Among 16 crystals that contain tin, we look for one whose effective electron mass comes to 0.88 mₑ, allowing 0.03 mₑ either way. We calculate the effective electron mass with HSE06 in the unnamed code, one crystal at a time. Before we begin, it helps to look at the band gap of each candidate. The values come from earlier calculations and are shown below.

```
candidate     structure  band gap (eV)
Mg2GeSnS6            R3            2.1
SiGe4SnN8            Pm            3.4
CdCu2SnSe3S          Cm            0.8
CdCu2SnSe2S2       Fmm2            0.9
CdCu2SnSeS3          Cm            1.1
ZnAg2SnSe3S          Cm            0.8
CaCu2SnSe3S          Cm            1.6
Cs4Sn4Br5Cl7         Pm            3.6
ZnAu2SnSe3S          Cm            0.5
ZnSnAsP             R3m            0.6
Ge5SnN8              Pm            3.1
CsSnCl3            Pnma            3.9
Cs4Sn4BrCl11         Pm            3.8
Ag2HgSnSe4        I-42m            0.4
Si2Ge3SnN8           Pm            3.8
MgSn3C4N8          R-3m            1.4
```

Let us use what is already known about crystals that contain tin. For these crystals, earlier results show that a larger band gap mostly comes with a larger effective electron mass, and this helps us decide which candidate to try.

First we take SiGe4SnN8, for which the effective electron mass is 0.28 mₑ.

Too low, so next comes CsSnCl3 with a larger band gap of 3.9 eV, giving 0.86 mₑ.

This matches the target of 0.88 mₑ, so this crystal is the one we were looking for. The search took two runs.